Setting the transverse strain of Ga4In4Se7S (Pm) through the choice of strain along [010] under uniaxial stress

Question: at which strain along [010] under uniaxial stress does the transverse strain of Ga4In4Se7S (Pm) reach 0.53 %, within 0.06 %? We answer it with calculations using PBE+D3(BJ) in VASP. The available settings are -2.4, -1.2, +1.2 and +2.4 %. There are no runs at any other setting.

Starting point: -1.2 %, which gives 0.28 %. We know that a crystal that is stretched in one direction usually shrinks across it. With the current value too low, that points to -2.4 %, and the run there gives 0.55 %. Inside the tolerance. The search finishes after two runs.